The task: find the biaxial strain in the (001) plane at which Al2SbAs (P-4m2) has a density of 3.836 g/cm³, to within 0.007 g/cm³. We compute with PET-OMat-S in UPET 0.3.1. The set of possible settings consists of -2, -1, 0, +1 and +2 % and nothing in between.

A first run at +2 % returns 3.812 g/cm³. The current result is too low. We use the fact that stretching a crystal usually lowers its density and choose 0 % as the next setting. This run gives 3.888 g/cm³. Through the last two results, a straight line hits the target near +1.4 %. At +1 %, the nearest setting we can use, we get 3.849 g/cm³. We find no setting that satisfies the tolerance. The target 3.836 g/cm³ falls between the results of the adjacent settings +1 % and +2 %. The nearer one is +1 %, at 3.849 g/cm³, and a straight line through both results crosses the target at about +1.4 %.

Here are all the runs from the steps above, listed in the order in which they run.

```
strain (%),density (g/cm³)
2,3.812
0,3.888
1,3.849
```